# Finding the strain along [0001] under uniaxial stress that gives LuFe6Si3Ge3 (P-6m2) a wanted net spin moment per atom

For LuFe6Si3Ge3 (P-6m2), we search for the strain along [0001] under uniaxial stress that yields a net spin moment per atom of 0.60 μB, allowing a deviation of 0.01 μB. Each trial is a calculation with vdW-DF-C09 in SIESTA 5.4.2. The structures used here were not relaxed with the same method but had been relaxed beforehand with PBEsol. Runs can be made at 0, +0.8, +1.6 and +2.4 %, but not at values in between or beyond these.

The search opens with a run at 0 %, and the result is 0.51 μB. An extreme setting was used for the first run, and the value it produced is too low. This leaves settings on one side only, and the natural next step is +1.6 %. That run gives 0.57 μB. Drawing a straight line through the two latest results, we expect the target near +2.40 %. We therefore run at +2.4 %, the closest setting available, and obtain 0.60 μB. With this result inside the tolerance, the search stops, having taken three runs in total.